**Setting the strain normal to the plane of Al5CuWMo (P4/mmm) by biaxial strain in the (001) plane**

This search determines the biaxial strain in the (001) plane that brings the strain normal to the plane of Al5CuWMo (P4/mmm) to -0.34 % (tolerance 0.07 %). Each run is a PBE calculation in VASP 6.6.1. Runs are available only at -1.6, -0.8, +0.8 and +1.6 %.

We begin at -0.8 % and obtain 0.35 %. Because a crystal that is stretched in a plane usually gets thinner across it, a value that is too high calls for a move toward +1.6 %. That run gives -0.70 %.

From the last two runs, a straight line places the target at roughly +0.78 %, so the nearest available setting, +0.8 %, is run next and gives -0.35 %. The search is complete after three runs, since this value is within the tolerance.